## Selection of sheets that contain arsenic by electron affinity

Which of 11 sheets that contain arsenic has an electron affinity of 4.05 eV, within 0.04 eV? The electron affinity is calculated for one candidate at a time with HSE06@PBE in GPAW. The crystal structures were relaxed beforehand with PBE+D3(BJ).

The band gap of each candidate, known from earlier calculations, is listed below.

| candidate | form | band gap (eV) |
|---|---|---|
| As2Se3 | 3 layers | 1.673 |
| GeAsSe | single layer | 2.741 |
| SbAsI6 | single layer | 2.695 |
| CaAsTe3 | 2 layers | 1.406 |
| AsPO4 | 2 layers | 5.930 |
| Bi2SbAsTe5Se | single layer | 0.920 |
| SbAsTe2Se | single layer | 1.055 |
| As4Se3S3 | single layer | 1.445 |
| AsPS3 | single layer | 3.014 |
| Cd2AsI | single layer | 1.001 |
| BiAsN2F2 | single layer | 3.322 |

Candidates are selected according to a trend among sheets that contain arsenic: earlier results show that a larger band gap mostly goes with a smaller electron affinity.

For SbAsI6, the first candidate, the electron affinity comes out as 3.69 eV. Too low, so the search turns to a smaller band gap, choosing CaAsTe3 (1.406 eV), which gives 4.49 eV. A straight line through the last two results puts the target at a band gap of about 2.115 eV. Of those left, As2Se3 comes nearest (1.673 eV) and gives 3.79 eV. Since the value is too low, As4Se3S3 follows, with its smaller band gap of 1.445 eV. The result is 4.18 eV. No untried candidate has a band gap between 1.445 eV and 1.673 eV, the interval in which the sought crystal is expected to lie according to the results so far and the rule guiding the search. The search therefore closed with As4Se3S3 as the closest case, at 4.18 eV.